We search for the biaxial strain in its plane that brings the band gap of GeS (single layer) to 1.1 eV. The tolerance is 0.1 eV. All runs use LDA (VWN) in FLEUR. Before these calculations, the structures had been relaxed with PBE. Calculations can be done for -3, -1.5, 0, +1.5 and +3 % and for no other setting.

We start at 0 %. The result is 1.6 eV. The value is above the target. The direction is not yet known, so a second run follows at +1.5 %. It gives 1.7 eV. Wrong direction. The next run goes to the other side, at −3 %, and yields 1.1 eV. The result lies within the tolerance. No further runs are needed.